### A screen of sheets that contain bismuth for a given ionisation energy

This record asks which of 12 sheets that contain bismuth has an ionisation energy of 5.5 eV, to within 0.1 eV. The ionisation energy is calculated for one candidate at a time with LAK in VASP. All structures were relaxed with PBEsol in an earlier step, and were not relaxed again for these calculations.

Values of band gap from earlier calculations are listed for every candidate below.

| candidate | band gap (eV) |
|---|---|
| InBiBr6 | 3.635 |
| Bi4Sb2S9 | 1.307 |
| BiSbBr6 | 3.019 |
| Bi4Sb2Te4S5 | 0.997 |
| BiSbCl6 | 3.355 |
| NaAgBi2Cl8 | 2.109 |
| MnBiSbTe4 | 0.763 |
| BiBr3 | 3.630 |
| AgBiCl4 | 2.146 |
| Bi4Sb2Te9 | 1.111 |
| HgBiSeS2 | 1.065 |
| BiSbI6 | 2.659 |

Among sheets that contain bismuth, a larger band gap has mostly gone with a higher ionisation energy in earlier results. The search used this as a guide.

Starting with NaAgBi2Cl8, the calculated ionisation energy is 6.5 eV. To bring the value down, a candidate with a smaller band gap is needed. Bi4Sb2Te4S5, whose band gap is 0.997 eV, gives 5.5 eV. Bi4Sb2Te4S5 gives 5.5 eV and so meets the target. In all, two runs were needed.